I wanted to know at which strain along [100] under uniaxial stress the transverse strain of ScAlIn2N4 (Cm) would come to 0.310 %, within 0.060 %. This was worked out with r2SCAN calculations in VASP. We were able to run the calculations at -2, -1, +1 and +2 % and at no other settings.

At −2 %, the first calculation gave 0.611 %. At this point the value was too high. From physics, a crystal that is stretched in one direction usually shrinks across it. Following this, +1 % was run next and gave −0.305 %.

A linear estimate from the last two runs put the target at about −1.0 %. The closest setting available was −1 %, and the run there gave 0.305 %. The result was within the tolerance, and the search ended here after three runs.